Target mean nearest-neighbour distance of ReB4 (Immm) and the corresponding biaxial strain in the (010) plane

This memo sets out a search for the biaxial strain in the (010) plane giving ReB4 (Immm) a mean nearest-neighbour distance of 1.897 Å within 0.003 Å, using MACE-MPA-0 calculations in MACE. For this study, calculations are possible at 0, +0.75, +1.5 and +2.25 % and at no other setting.

The initial run was made at 0 % and gave 1.889 Å.

The result stands too low, and stretching a crystal usually moves its atoms apart. On that basis +0.75 % is chosen next and gives 1.903 Å.

The bracketing settings 0 % and +0.75 % are neighbours, and neither brings the result within tolerance of the target, which is 1.897 Å. Of the two, +0.75 % is closer, at 1.903 Å. A linear fit between them meets the target at approximately +0.43 %.